Target volume per atom for NiPd2PtSi4 (Pm) through adjustment of the biaxial strain in the (001) plane

We want to find the biaxial strain in the (001) plane at which NiPd2PtSi4 (Pm) has a volume per atom of 14.17 Å³, give or take 0.03 Å³. The runs use PBEsol in VASP 6.6.1. Only the settings -1.5, 0, +1.5 and +3 % can be computed, and the search is restricted to these values.

Our starting point is 0 %, which gives 13.97 Å³.
The result so far is too low, and stretching a crystal usually gives it more volume. On that basis the search continues with +3 %, which returns 14.39 Å³.
Following a straight line through the last two runs leads to roughly +1.4 %. The closest available setting, +1.5 %, yields 14.18 Å³.
That is within tolerance: +1.5 % gives 14.18 Å³, against a target of 14.17 Å³.